## Setting the lattice parameter c of In2Ni3Cu (P-6m2): a search over pressure

Search over pressure for In2Ni3Cu (P-6m2). Goal: lattice parameter c 5.087 Å ± 0.006 Å. Each run uses PBEsol in VASP 6.6.1. The available settings are limited to 0, 3, 6 and 12 GPa.

The first run, at 0 GPa, gives 5.218 Å. Pressure usually shortens the lattice parameters. With the value too high, the next run uses 6 GPa and gives 5.147 Å.

By a linear estimate the target lies at about 11.1 GPa. The next run is at the nearest available setting, 12 GPa: 5.088 Å. This meets the target. Result: 12 GPa, 5.088 Å, after three runs.